Which of 12 crystals of space group Amm2 has a transverse speed of sound of 2.15 km/s, within 0.09 km/s? To answer this, PBEsol calculations in VASP were run for one candidate at a time. Each candidate's mean nearest-neighbour distance, as obtained in earlier calculations, is given in the following table.

| candidate | mean nearest-neighbour distance (Å) |
|---|---|
| K2PtIBr3 | 2.72 |
| Sr2HfTiO6 | 2.07 |
| Al4AsP3 | 2.38 |
| Nb2WCN2 | 2.19 |
| Ga4As3P | 2.40 |
| Zr2NiPt | 2.70 |
| BaGeO3 | 1.96 |
| Ni2Pd3PtSi3 | 2.36 |
| MgZn2CdO4 | 1.99 |
| In4As3P | 2.59 |
| Al4As3P | 2.42 |
| CoNiB2 | 1.93 |

For crystals of space group Amm2, earlier results indicated that the transverse speed of sound was mostly lower when the mean nearest-neighbour distance was larger. Candidates were picked on that basis.

First, CoNiB2 was calculated. Its transverse speed of sound came out as 4.31 km/s.

Too high. A larger mean nearest-neighbour distance was sought, and In4As3P, at 2.59 Å, gave 2.24 km/s.

It matched 2.15 km/s within the tolerance, which identified it as the crystal looked for. The search took two runs.